We search for the shear strain ε_xz that brings the energy above the undeformed crystal of GaCuSe2 (chalcopyrite) to 2.8 meV/atom. The tolerance is 0.1 meV/atom. All runs use PBE in the unnamed plane-wave code. The settings available for runs are +0.4, +0.8, +1.2 and +1.6 %, and no others.

The first run, at +0.4 %, gives 0.2 meV/atom.

So far the result is too low. Since the energy rises as the crystal is deformed further, the next run uses +1.2 %. The result is 1.6 meV/atom.

That step helped, but not enough. We go on to +1.6 %. There the value is 2.8 meV/atom.

This falls within the tolerance of the target value, 2.8 meV/atom. The search ends after three runs.